Selecting from crystals of two elements by density

Search over 12 crystals of two elements for a density of 12.7 g/cm³, within 0.4 g/cm³. One PBE calculation per candidate, run in VASP 6.6.1.

Known mean atomic mass of each candidate:

| candidate | mean atomic mass (u) |
|---|---|
| ZnS7 (P2) | 36.23 |
| Ta2Cu (cubic Laves) | 141.82 |
| Sn4P (I4/m) | 101.16 |
| ScMo3 (Cu3Au type) | 83.20 |
| CsAs3 (R-3m) | 89.42 |
| Si7B (P-43m) | 25.93 |
| TlB8 (P6/mmm) | 32.32 |
| HfH (NiAs type) | 89.75 |
| Se3O2 (P-3m1) | 53.78 |
| LiTi3 (I4/mmm) | 37.64 |
| IrO (CsCl type) | 104.11 |
| La3F (Fm-3m) | 108.93 |

For crystals of two elements, earlier results link mean atomic mass and density: where the mean atomic mass is higher, the density is mostly higher as well. This sets the order of the search.

Run 1, TlB8: 5.0 g/cm³.

To bring the value up, Sn4P is chosen for its higher mean atomic mass (101.16 u). Result: 6.6 g/cm³.

Below target. Next is Ta2Cu, with a higher mean atomic mass of 141.82 u: 12.8 g/cm³.

This crystal is the one that was looked for, and the search ends.